## Searching crystals of space group P1 for a given volume per atom

Here is the search for a volume per atom of 10.513 Å³, within 0.900 Å³, among 11 crystals of space group P1. Each candidate was calculated in turn with PBEsol in VASP 6.6.1. Below is the mean atomic mass of each candidate, which was known beforehand.

```
candidate     mean atomic mass (u)
Na2CaZrO4                    30.16
AlGaIn2P4                    56.28
ZnCdHg10Te12                154.79
Al5Ga3C2O8                   27.56
Si2SnS2O4                    33.67
ZnHg4Te5                    150.57
Hf2TiNbO8                    52.15
Si11GeN16                    21.63
Cd4HgTe4Se                  123.96
GaIn3S6                      60.65
Si3Sn5                       84.73
```

To choose, I relied on what earlier results show for crystals of space group P1: where the mean atomic mass is higher, the volume per atom is mostly larger too.

1. Al5Ga3C2O8 came first and gave 12.945 Å³.
2. The value was above the target. Going to a lower mean atomic mass meant Si11GeN16, at 21.63 u, which gave 10.672 Å³.

That matches the target of 10.513 Å³, so the search among the crystals ended here after two runs.